Target: an in-plane stress of -9.750 GPa (within 1.000 GPa) for CrW3C2N2 (Fmm2). The biaxial strain in the (001) plane is varied and each setting is calculated with SevenNet-0 in SevenNet 0.13.0. The answer is limited to the computed settings, which are -2.4, -1.2, +1.2 and +2.4 %.

The first run, at -1.2 %, gives -6.498 GPa.

The value so far is too high. Since more stretching needs more tensile stress, the next run uses -2.4 %, which gives -13.454 GPa.

The search ends without a setting that satisfies the tolerance. The results for the neighbours -2.4 % and -1.2 % lie on either side of -9.750 GPa. The better of the two is -1.2 %, at -6.498 GPa. Linear interpolation between them suggests a setting of about -1.8 %.